### Finding the pressure that gives TiPbSO2 (P4/mmm) the wanted lattice parameter a

To find the pressure that brings the lattice parameter a of TiPbSO2 (P4/mmm) to 3.8834 Å, within a tolerance of 0.0030 Å, a sequence of PBEsol calculations was run with SIESTA. It should be kept in mind that the available settings are limited to 0, 2.5, 5 and 7.5 GPa.

At 2.5 GPa, the initial calculation yields 3.9163 Å. The result so far was too high, and since pressure usually shortens the lattice parameters, the next run used 7.5 GPa, which gave 3.8833 Å. This lies within the tolerance, and the search ended there.